Among 9 crystals that contain indium, the aim is a formation energy of -0.825 eV/atom within 0.010 eV/atom. Candidates are calculated one after another with r2SCAN in the unnamed plane-wave code.

Known values of volume per atom, from earlier calculations, are collected in the table below for all candidates.

\begin{tabular}{lrr}
\hline
candidate & structure & volume per atom (Å³) \\
\hline
In3Rh2 & P-3m1 & 19.17 \\
BeInN & Cmce & 13.38 \\
Y4InCu3 & Im-3m & 22.58 \\
Al5InP6 & P3m1 & 21.36 \\
Al4In2BiAs4P & P3m1 & 25.52 \\
GaInAsP & Pmm2 & 24.17 \\
Ti2InB & P6\_3/mmc & 16.21 \\
Sc2GaIn2N5 & C2/m & 11.52 \\
Ga3InN4 & P3m1 & 12.39 \\
\hline
\end{tabular}

Guiding the choice is a trend seen in earlier results for crystals that contain indium: a larger volume per atom mostly goes with a higher formation energy. For Y4InCu3, the first candidate, the result is -0.289 eV/atom. This is too high, so a crystal with a smaller volume per atom comes next: Sc2GaIn2N5, whose volume per atom is 11.52 Å³. It gives -0.831 eV/atom. Since the result falls within the tolerance of the target, this crystal is the answer and the search ends.